**Mean nearest-neighbour distance of HgZnTe2 (P-4m2) as a function of biaxial strain in the (001) plane**

The biaxial strain in the (001) plane at which the mean nearest-neighbour distance of HgZnTe2 (P-4m2) equals 2.684 Å, to within 0.001 Å, is found by calculations in GPAW 26.7.0 with WC. Admissible settings: 0, +0.5, +1 and +1.5 %. No intermediate values can be computed.

The first run, at 0 %, gives 2.681 Å. The current result is too low. It is known that stretching a crystal usually moves its atoms apart. The search therefore moves to +1 %, which yields 2.689 Å.

Fitting a straight line to the last two runs gives roughly +0.38 %. The closest setting is +0.5 %, where the value is 2.685 Å. The result lies within the tolerance, and the search stops here, after three runs.